For SiGeO4 (Cmmm) we are looking for the strain along [100] under uniaxial stress that gives a transverse strain of 0.12 %, with a tolerance of 0.02 %. The calculations use PBEsol in VASP. The list of possible settings is short: -1.6, -0.8, +0.8 and +1.6 %. Nothing outside that list can be run.

The first run is at +0.8 %, and it gives -0.10 %. The result is too low. It helps to recall that a crystal that is stretched in one direction usually shrinks across it. Following that, we try -1.6 %, which gives 0.22 %.

From the last two runs, a linear estimate says about -0.85 %. We go to -0.8 %, as close as we can get, and the result is 0.11 %. That falls within the tolerance, so we are done.